My question here is simple: what share of Ga replaced by In brings the lattice parameter b of GaS (single layer) to 6.534 Å, give or take 0.030 Å? To find out, I ran r2SCAN calculations in the unnamed plane-wave code. I could only run the calculations at 0, 25, 50, 75 and 100 %, so the answer has to come from those settings.

My first run, at 0 %, gives 6.221 Å. Because I had started at an extreme setting and fallen short, there was only one direction left to go. I moved to 25 % and obtained 6.353 Å. Drawing a straight line through the last two results, I expect the target near 59 %. I ran the closest available setting, 50 %, and got 6.474 Å.

The direction was right, the distance too short. At 100 %, further on, I get 6.723 Å. The target falls somewhere between 50 % and 100 %. At 75 %, between the two, I get 6.605 Å. The search finishes without a match. The target of 6.534 Å falls between the results for the neighbouring settings 50 % and 75 %, yet both miss it by more than the tolerance. I would pick 50 %, at 6.474 Å, as the closest, and a straight line between the two results crosses the target at roughly 61 %.

The following table collects each of the runs mentioned so far, from first to last.

| share replaced (%) | b (Å) |
|---|---|
| 0 | 6.221 |
| 25 | 6.353 |
| 50 | 6.474 |
| 100 | 6.723 |
| 75 | 6.605 |